### Search among crystals that contain chromium for a given band gap

I want to find which of the 15 crystals that contain chromium reaches a band gap of 2.119 eV, within 0.200 eV. To answer this I calculate one candidate at a time with HSEsol in VASP 6.6.1. The geometries come from an earlier relaxation with PBE. The mean atomic mass of each candidate is known in advance, as listed here.

| candidate | mean atomic mass (u) |
|---|---|
| BaCr2Bi2O (P4/mmm) | 113 |
| CsCrP2Se7 (C2) | 73 |
| CsCrP2Te7 (C2) | 104 |
| ZrCrAgTe4 (P2/m) | 109 |
| Cr2CuO4 (spinel) | 33 |
| CrTe (NiAs type) | 90 |
| ZrHfCr2N4 (Cmmm) | 54 |
| LiCrAsBr (P3m1) | 53 |
| Cr2AgBiO8 (I-4) | 46 |
| MnCr2S4 (spinel) | 41 |
| ZrCrAgS4 (P2/m) | 54 |
| K3CrAgSeO8 (P3m1) | 35 |
| ZnCr2S4 (spinel) | 43 |
| CsLiCrO4 (F-43m) | 37 |
| NaCrSe2 (R-3m) | 58 |

Earlier results for crystals that contain chromium show that those with a higher mean atomic mass mostly have a smaller band gap. This relation guides the choice among the candidates.

1. For ZrCrAgTe4, the first candidate, I get 0.000 eV.
2. The value lies below the target, which points to a lower mean atomic mass. The next candidate is NaCrSe2, with 58 u, and it yields 1.272 eV.
3. Since the result is below the target, I picked a crystal with a lower mean atomic mass: MnCr2S4, at 41 u. It gives 1.920 eV.

This crystal meets the criterion, so I stopped after three runs.